Using SevenNet-l3i5 in SevenNet, we search for the pressure that gives ZrTiPb2O6 (P4/mmm) a mean nearest-neighbour distance of 2.136 Å, within 0.002 Å. The settings available for the runs were 0, 3, 6, 9 and 12 GPa, and no others.

We start at 6 GPa, which gives 2.145 Å.

The value so far is too high. Since pressure usually brings the atoms closer together, the next setting should lie on the side that corrects this, so we try 12 GPa, which gives 2.125 Å.

From the last two runs, a linear estimate gives about 8.7 GPa. We take the nearest available setting, 9 GPa, and obtain 2.135 Å.

The result is within the tolerance, so the search is complete after three runs in total.